# Which thickness of a film with (100) faces gives the target density of states near the Fermi level in ZrSi (Pnma)

Runs in CP2K with LDA are used to find the thickness of a film with (100) faces at which the density of states near the Fermi level of ZrSi (Pnma) comes to 0.538 states/eV per atom, to within 0.005 states/eV per atom. Relaxation of the structures was done first, with PBEsol. The available settings are 3.5, 6.9, 10.4 and 13.9 Å, and no others.

The first run, at 13.9 Å, gives 0.523 states/eV per atom. Since the first run sat at the edge of the available settings and its value was too low, the remaining settings all lie on one side. Of these, 6.9 Å is tried next and gives 0.552 states/eV per atom. The target lies between the results at 6.9 Å and 13.9 Å, so the next run is at 10.4 Å. It gives 0.535 states/eV per atom. This lies close enough to the target of 0.538 states/eV per atom, and the search stops after three runs.